### The biaxial strain in the (001) plane at which CoRhRu2 (Pmm2) reaches a target maximum atomic spin moment

We look for the biaxial strain in the (001) plane at which the maximum atomic spin moment of CoRhRu2 (Pmm2) reaches 1.196 μB within 0.008 μB, and answer this with PBEsol calculations in GPAW. Only the settings 0, +1, +2 and +3 % are open to calculation.

At 0 %, the first run yields 1.147 μB. A first result below the target at the outermost setting leaves only one direction open. The search therefore turns to +2 % and finds 1.251 μB. A straight line through the last two runs reaches the target at about +0.9 %. The nearest available setting is +1 %, and it gives 1.199 μB. The value falls within the tolerance, and the search concludes here.

The table below lists every run described above in the order in which it was made.

| strain (%) | max. spin moment of an atom (μB) |
|---|---|
| 0 | 1.147 |
| 2 | 1.251 |
| 1 | 1.199 |